Matching a wanted minimum direct gap within a set of crystals of three elements

The task is to find, among 8 crystals of three elements, a crystal with a minimum direct gap of 2.615 eV, within 0.090 eV. We calculate the minimum direct gap for one candidate after another, with PBE0 in VASP. The crystal structures were not relaxed with the same method. That step had already been done with PBE.

Each candidate comes with a known mean atomic mass, listed here.

| candidate | structure | mean atomic mass (u) |
|---|---|---|
| ScInO3 | P3m1 | 42 |
| ZrTiO4 | I-4m2 | 34 |
| Zn5PbS6 | P3m1 | 61 |
| HfSiC2 | P3m1 | 58 |
| ZnSiN2 | R3m | 30 |
| Al2Ga3Sb5 | I-4m2 | 87 |
| Mg2Ti3O8 | P6_3mc | 25 |
| TiSi3O8 | C2/m | 22 |

Earlier results for crystals of three elements show that those with a higher mean atomic mass mostly have a smaller minimum direct gap. We use this to guide the choice of candidates.

1. The calculation for ScInO3 comes first and gives 4.092 eV.
2. Since the value is too high, the next candidate should have a higher mean atomic mass. We take Zn5PbS6, with 61 u, which gives 2.687 eV.

Since this falls within the tolerance, this crystal is the answer, found after two runs.